Exercise: search 12 films with (110) faces that contain oxygen for an ionisation energy of 4.8 eV. The tolerance is 0.1 eV. We calculate one candidate at a time with PBEsol in Quantum ESPRESSO. Before starting, we collect the band gap of each candidate. These results come from earlier calculations and appear in the table below.

| candidate | crystal structure | film | band gap (eV) |
|---|---|---|---|
| RbAuO(110) | I4/mmm | 14.0 Å | 1.47 |
| Zn3SO2(110) | Cmc2_1 | 10.2 Å | 1.74 |
| ZrTiO4(110) | Pmc2_1 | 3.6 Å | 3.78 |
| ZrSiO4(110) | F-43m | 8.8 Å | 1.12 |
| ScAsO4(110) | I4_1/amd | 7.1 Å | 3.18 |
| ZrO2(110) | I4_1/amd | 4.2 Å | 2.76 |
| Be3Te2O(110) | – | 12 Å, O at the surface | 0.64 |
| Mg2ZnSnO4(110) | I4mm | 8.7 Å | 2.01 |
| SnSiO4(110) | C222_1 | 15.3 Å | 2.57 |
| Mg4ZnO5(110) | C2/m | 5.6 Å | 1.48 |
| Zn2SO(110) | P4/mmm | 9.5 Å | 0.57 |
| Mg2As2O7(110) | C2/m | 5.1 Å | 3.32 |

Earlier results give us a guide for films with (110) faces that contain oxygen. The band gap and the ionisation energy mostly rise together in them. So a larger band gap points to a higher ionisation energy.

1. We start with RbAuO(110). The calculation gives 3.3 eV.
2. This is too low. So we choose a crystal with a larger band gap: ZrO2(110), with 2.76 eV. It gives 5.3 eV.
3. A linear estimate from the last two results suggests a band gap of about 2.44 eV. Among those left, SnSiO4(110) is nearest, at 2.57 eV. Its result is 8.3 eV.
4. With SnSiO4(110), the search took a step backwards. The band gap is evidently not the only influence. We keep searching. We are above the target. We therefore move to a smaller band gap. The candidate Mg4ZnO5(110) has 1.48 eV and gives 4.8 eV.

The result agrees with the target 4.8 eV within the tolerance. The search ends with this crystal after four runs.